**Which share of Al replaced by In brings AlBN2 (P3m1) to the desired lattice parameter a**

I looked for the share of Al replaced by In at which AlBN2 (P3m1) has a lattice parameter a of 3.046 Å, allowing 0.009 Å either way, using PBEsol in ABINIT. As it stands, we can compute results at 0, 33.3, 66.7 and 100 % and at no other settings.

I began at 66.7 %, which gave 2.979 Å. Since the value was too low and the direction was not yet known, I made a second run at 0 %, obtaining 2.851 Å. The last step went the wrong way, so the next run was on the other side, at 100 %. It gave 3.041 Å. As this is within the tolerance, no further runs were needed. The search took three runs in total.